**Crystals that contain hafnium: looking for a suitable elastic constant C11**

I looked for one of 12 crystals that contain hafnium with an elastic constant C11 of 117.89 GPa within 1.00 GPa, calculating the candidates one by one with PBE+D3(BJ) in VASP.

Earlier calculations already give us the mean nearest-neighbour distance for every candidate, listed here:

```
candidate  structure  mean nearest-neighbour distance (Å)
HfTe2         P6_3mc                                2.871
HfS2          P6_3mc                                2.536
HfSnSe3S        P3m1                                2.653
Hf2Se3S         P3m1                                2.622
HfSe2         P6_3mc                                2.666
ZrHfS4         P-3m1                                2.546
Hf4SeS7         P3m1                                2.543
Zr2HfSeS5       P3m1                                2.564
HfTiSe3S        P3m1                                2.563
HfO2          P6_3mc                                2.098
Hf3SeS5           R3                                2.548
ZrHfSe3S        P3m1                                2.632
```

Within crystals that contain hafnium, earlier results point to a lower elastic constant C11 for those with a larger mean nearest-neighbour distance in most cases, so I used that as a guide.

I started with ZrHfS4, which came out at 142.67 GPa. Too high, so I moved to a crystal with a larger mean nearest-neighbour distance, namely Hf2Se3S (2.622 Å), which gave 127.63 GPa. Going by a straight line through the last two results, the target should lie at a mean nearest-neighbour distance near 2.671 Å. I chose HfSe2 (2.666 Å), the closest of those not yet tried, and got 117.76 GPa. So this is the crystal in question, and the search ended after three runs.